The question here is at which pressure the volume per atom of AlGaB2N4 (P3m1) reaches 9.095 Å³, within 0.050 Å³. We answer it with PBE+D3(BJ) calculations in VASP 6.6.1. The settings we can run are 0, 2, 4 and 8 GPa, and those are the only ones available to us.

Starting at 4 GPa, we get 9.466 Å³. The result is too high. It helps to recall that pressure lowers the volume per atom. Following that, we try 8 GPa, which gives 9.068 Å³. This result is close enough to the target of 9.095 Å³, which ends the search.